Here we have 9 crystals with the Heusler structure. We want one whose maximum zone-centre phonon frequency without LO shift is 198.21 cm⁻¹, give or take 3.00 cm⁻¹. The runs use PET-OMat-S in UPET, one candidate at a time. Earlier calculations give the volume per atom of each candidate. The table below lists them.

```
candidate	volume per atom (Å³)
TiGa2Ag	16.77
MgAlIr2	14.25
GaCu2Ir	13.29
Ni2AgSn	14.71
CuAu2Sn	18.26
MgCdAg2	18.96
CoAg2Pb	19.09
Zr2HfIn	22.25
AgAuPd2	16.61
```

Earlier results for crystals with the Heusler structure show a pattern. Those with a larger volume per atom mostly have a lower maximum zone-centre phonon frequency without LO shift. We use this to choose the next candidate.

1. Our first choice is CoAg2Pb. The calculated maximum zone-centre phonon frequency without LO shift is 118.93 cm⁻¹.
2. Too low. We need a smaller volume per atom, so we take TiGa2Ag (16.77 Å³). It gives 183.17 cm⁻¹.
3. A linear estimate through the two most recent results gives a volume per atom of about 16.23 Å³. Of the candidates still available, AgAuPd2 lies nearest at 16.61 Å³, and its result is 168.51 cm⁻¹.
4. The rule of thumb did not work for AgAuPd2. Its result lies further from the target. The volume per atom is only part of the story. We go on. Since the value is too low, the next candidate should have a smaller volume per atom. We take Ni2AgSn (14.71 Å³) and find 198.17 cm⁻¹.

With this crystal the search is complete.